This exercise finds the strain along [010] under uniaxial stress giving VPt (Pmma) a uniaxial stress of -3.52 GPa, within 0.90 GPa. All runs are MEAM calculations in LAMMPS 22 Jul 2025. The choice of settings is limited to -1.6, -0.8, +0.8 and +1.6 %.

Starting at +1.6 % gives 11.97 GPa. The value so far is too high. Since more stretching needs more tensile stress, the next run uses +0.8 %. It gives 5.28 GPa.

From the last two runs, a linear estimate gives roughly -0.25 %. The nearest setting is -0.8 %, with a result of -3.67 GPa. The result lies within the tolerance, and the target of -3.52 GPa is met after three runs.